# Finding the biaxial strain in the (001) plane that gives MgPt (P2_13) a chosen mean nearest-neighbour distance

For MgPt (P2_13), we look for the biaxial strain in the (001) plane that gives a mean nearest-neighbour distance of 2.6615 Å, to within 0.0005 Å. Each run is a PBE calculation in VASP. We can carry out runs at -1.5, -1, -0.5 and 0 % and at no other settings.

At 0 %, the starting point, the result is 2.6723 Å.

So far the value is too high. Physics gives a clear hint here: stretching a crystal usually moves its atoms apart. Following that hint, we move to -1 % and obtain 2.6648 Å.

Drawing a straight line through the last two results, we expect the target at roughly -1.44 %. We run at -1.5 %, the closest available setting, and obtain 2.6614 Å.

That is close enough to the target of 2.6615 Å, so we stop.

The following table summarizes each run described so far, keeping the order in which they were made.

| strain (%) | mean nearest-neighbour distance (Å) |
|---|---|
| 0 | 2.6723 |
| -1 | 2.6648 |
| -1.5 | 2.6614 |